Suppose we want the density of Si7C (P3m1) to be 2.579 g/cm³, within 0.007 g/cm³. At which pressure does this happen? We find out through calculations with PET-OMat-S, run in UPET. Only 0, 1.5, 3 and 6 GPa are available as settings for the runs, and any answer must be chosen from among them.

A first run at 0 GPa gives us 2.433 g/cm³.

With a value that is too low, we can use what physics tells us to pick the next setting. In this case pressure raises the density, which points toward 1.5 GPa, and that setting gives 2.470 g/cm³.

The last two runs define a straight line that crosses the target at around 5.9 GPa. At 6 GPa, the closest setting to that, the result is 2.576 g/cm³.

This is close enough to 2.579 g/cm³ to count as a match, so no further runs are needed. In total we made three runs.

For reference, here are all of these runs again, in the order they were made.

| pressure (GPa) | density (g/cm³) |
|---|---|
| 0 | 2.433 |
| 1.5 | 2.470 |
| 6 | 2.576 |